Exercise: at which share of Al replaced by In does the formation energy of Al4GaSb5 (Imm2) reach -0.079 eV/atom, within 0.002 eV/atom? We answer this with PET-OMAD-S calculations in UPET 0.3.1. Consider only 0, 25, 50, 75 and 100 %, since runs at any other setting are not possible here.

Start with 75 %. The result is -0.086 eV/atom. The first value lies below the target. A second run at 25 % is needed to find the direction, and it yields -0.105 eV/atom. Drawing a straight line through the last two results puts the target near 93 %. The closest setting available is 100 %. It gives -0.079 eV/atom. The tolerance is satisfied, and the search is complete.